**CdPbS2 (P3m1): density as a function of pressure**

For CdPbS2 (P3m1), the pressure was sought at which the density equalled 5.470 g/cm³ to within 0.010 g/cm³. The density was calculated with PBEsol using VASP. Runs were possible only at the following settings: 0, 0.5, 1 and 2 GPa.

The initial setting was 1 GPa, for which 5.594 g/cm³ was obtained. The current value was too high, and because pressure raises the density, the search turned to the side this implied. At 0 GPa the result was 5.471 g/cm³. This met the target of 5.470 g/cm³ within the tolerance, and no further runs were made.